Our task is to find, among 16 crystals of four elements, a crystal whose density is 5.4 g/cm³, within 0.3 g/cm³. We use PBEsol in Quantum ESPRESSO 7.5 and calculate one candidate after another. For every candidate, the mean atomic mass is known in advance:

<table>
<tr><th>candidate</th><th>structure</th><th>mean atomic mass (u)</th></tr>
<tr><td>InCoNiCu</td><td>F-43m</td><td>74.0</td></tr>
<tr><td>Na4IrRuO6</td><td>C2</td><td>40.1</td></tr>
<tr><td>MnCrNi2As2</td><td>P-62m</td><td>62.4</td></tr>
<tr><td>MgZn3Ge2O8</td><td>R-3m</td><td>35.3</td></tr>
<tr><td>CaZrAl2O6</td><td>Imm2</td><td>28.1</td></tr>
<tr><td>LaB2BrO4</td><td>P-1</td><td>38.1</td></tr>
<tr><td>Nb2Mo2CN3</td><td>P3m1</td><td>54.0</td></tr>
<tr><td>AlAg2Ir2As</td><td>P4mm</td><td>117.0</td></tr>
<tr><td>Ba10Br4N5Cl</td><td>R-3m</td><td>89.9</td></tr>
<tr><td>Al6Co2NiRu3</td><td>P-3m1</td><td>53.5</td></tr>
<tr><td>Si4Ge2SnC3</td><td>I-4m2</td><td>41.2</td></tr>
<tr><td>Ti4FeNiIr2</td><td>R-3m</td><td>86.3</td></tr>
<tr><td>Sr2CaTa3O9</td><td>P4/mmm</td><td>60.1</td></tr>
<tr><td>ZrHfMoN3</td><td>I4mm</td><td>67.9</td></tr>
<tr><td>LiHf2BiO6</td><td>Fm-3m</td><td>66.9</td></tr>
<tr><td>PdIr2RuGe4</td><td>Pm</td><td>110.3</td></tr>
</table>

We can use a trend seen in earlier results for crystals of four elements. Those with a higher mean atomic mass mostly have a higher density, which tells us where to look.

For InCoNiCu, the first one we try, the density is 9.6 g/cm³.

That is too high, so next we try a crystal with a lower mean atomic mass: CaZrAl2O6, whose mean atomic mass is 28.1 u. It gives 4.7 g/cm³.

If we draw a straight line through the last two results, the target falls at a mean atomic mass of about 34.7 u. The closest remaining candidate is MgZn3Ge2O8 (35.3 u), which gives 5.7 g/cm³.

With 5.7 g/cm³ for MgZn3Ge2O8, we have reached the target of 5.4 g/cm³, after three runs.